The shear strain between [100] and [001] at which the minimum direct gap of Al2AsP (P-4m2) reaches 1.45 eV, within 0.01 eV, was sought by calculations at the PBE level with VASP 6.6.1. Runs are available at 0, +1.5, +3 and +4.5 % only.

A first calculation was made at +4.5 %, yielding 1.33 eV.

A value below the target was obtained in the first run, which used a setting at one end of the range. The search is therefore continued on the one remaining side, with +1.5 %. The result is 1.45 eV.

This lies within the tolerance, and the search is ended.